LiCl (rock salt): thickness of a film with (110) faces required for a target surface energy

The aim is the thickness of a film with (110) faces that brings the surface energy of LiCl (rock salt) to 0.304 J/m², within 0.002 J/m². Calculations with PET-OMat-S in UPET answer this. Runs exist for 3.6, 7.2, 10.7 and 14.3 Å and for no other setting.

The first run, at 7.2 Å, gives 0.276 J/m². Too low, but with one run the direction is unknown. A second run at 10.7 Å gives 0.299 J/m². Right direction, but not far enough. The next run, at 14.3 Å, gives 0.304 J/m². The target of 0.304 J/m² is thus met within tolerance, after three runs.

The runs described above are summarized in the following table, in order of execution.

| thickness (Å) | surface energy (J/m²) |
|---|---|
| 7.2 | 0.276 |
| 10.7 | 0.299 |
| 14.3 | 0.304 |